The maximum zone-centre phonon frequency without LO shift of WO3 (ReO3 type) depends on the shear strain between [001] and [110]. We look for the shear strain between [001] and [110] at which it equals 614 cm⁻¹, within 2 cm⁻¹. All runs use PBEsol in VASP 6.6.1. The allowed settings are 0, +2.25, +4.5 and +6.75 %, and no others.

At +6.75 %, the calculation gives 627 cm⁻¹. The first setting lies at the end of the range. Its value is too high. So the search continues on the one side that is left, with +2.25 %. This gives 598 cm⁻¹. We draw a straight line through the last two results. It meets the target near +4.7 %. We run at +4.5 %, the closest setting, and get 613 cm⁻¹. The value matches the target within the tolerance. The search is complete after three runs.